Using MACE 0.3.16 with MACE-MPA-0+D3(BJ), we calculate the Debye temperature of 12 crystals of space group Immm one at a time until one comes within 20 K of 279 K.

For reference, the following table lists the mean nearest-neighbour distance of each candidate, taken from earlier calculations.

```
candidate  mean nearest-neighbour distance (Å)
HfSi2SnO8                                1.841
SrCd2O3                                  2.298
Si3SnO8                                  1.807
YSc2In2N5                                2.271
Mg2SnTe3                                 2.953
Li2AgCl3                                 2.532
LuTaO4                                   2.004
YSc2N3                                   2.263
BaSr4O5                                  2.561
Ba3SrO8                                  1.878
SrCa2O3                                  2.331
Mg2SnSe3                                 2.730
```

Looking at earlier results for crystals of space group Immm, a larger mean nearest-neighbour distance usually comes with a lower Debye temperature. The search makes use of this.

The search opens with SrCd2O3, and its Debye temperature is 330 K.

Too high, so a larger mean nearest-neighbour distance is called for. The next choice is SrCa2O3, at 2.331 Å, and it yields 417 K.

Against the rule of thumb, the result for SrCa2O3 moved away from the target, so the mean nearest-neighbour distance is clearly not all that counts. The search continues. With the result above the target, we try BaSr4O5, whose mean nearest-neighbour distance of 2.561 Å is larger. Its result is 405 K.

Since the result is above the target, the next candidate should have a larger mean nearest-neighbour distance. We pick Mg2SnSe3 (2.730 Å), which gives 289 K.

That settles it: this is the crystal the search set out to find.